Finding the right biaxial strain in the (10-10) plane for a target density of states near the Fermi level of LiOsO3 (R-3c)

We want to find the biaxial strain in the (10-10) plane at which LiOsO3 (R-3c) has a density of states near the Fermi level of 0.592 states/eV per atom, to within 0.004 states/eV per atom. The calculations use PBE in VASP. The crystal structures had been relaxed beforehand, using PBEsol. In this set of calculations, runs are possible at -1.5, 0, +1.5 and +3 % and nowhere in between.

We start at 0 % and get 0.532 states/eV per atom. Too low so far. A second run at +1.5 %, to learn the direction, gives 0.561 states/eV per atom. Drawing a straight line through the last two results, we expect the target at about +3.1 %. At +3 %, the nearest setting we can use, the result is 0.592 states/eV per atom. The run at +3 % gives 0.592 states/eV per atom, close enough to 0.592 states/eV per atom, and we stop after three runs.

Putting it all together, the runs appear below in the sequence they were carried out.

```
strain (%)  DOS within 0.2 eV of the Fermi level (states/eV per atom)
0                                                               0.532
1.5                                                             0.561
3                                                               0.592
```